Searching crystals that contain gallium for a target bulk modulus

The question here is which of 14 crystals that contain gallium has a bulk modulus of 44.6 GPa, within 7.0 GPa. We calculate the bulk modulus for one candidate at a time, using PET-OMat-S in UPET. We start from results that are already available. Earlier calculations give the following values of mean nearest-neighbour distance for the candidates.

| candidate | mean nearest-neighbour distance (Å) |
|---|---|
| AlGaInAs3 (Imm2) | 2.52 |
| SrGaAg2 (R-3m) | 2.87 |
| Sc3Al3Ga2Ni (P-62m) | 2.63 |
| GaInBi2 (P3m1) | 2.85 |
| AlGa2In3P6 (P31m) | 2.43 |
| Al2Ga2InSb5 (Cm) | 2.71 |
| TiGa5Cu2 (I4/mmm) | 2.68 |
| Na9Ga4 (Cmcm) | 2.97 |
| Ga2PtRu (P4/mmm) | 2.64 |
| Al3Ga3In2N8 (Pm) | 1.95 |
| Sc2GaN3 (Immm) | 2.19 |
| Al5Ga2InN8 (P-42m) | 1.93 |
| K3GaP2 (C2/c) | 2.74 |
| Ga4SbAs2P (Pc) | 2.46 |

In crystals that contain gallium, as earlier results show, the bulk modulus mostly decreases as the mean nearest-neighbour distance becomes larger. This served as our guide in the search.

The search begins with AlGaInAs3. Its bulk modulus is 57.5 GPa. To bring the value down, we take Sc3Al3Ga2Ni, which has a larger mean nearest-neighbour distance (2.63 Å). This gives 92.9 GPa. Sc3Al3Ga2Ni did not behave as the rule of thumb predicts, so the mean nearest-neighbour distance is not all that counts. The search continues from here. Since the value is too high, the next choice is SrGaAg2, with a larger mean nearest-neighbour distance of 2.87 Å. Its result is 41.6 GPa. This crystal therefore meets the requirement, which completes the search after three runs.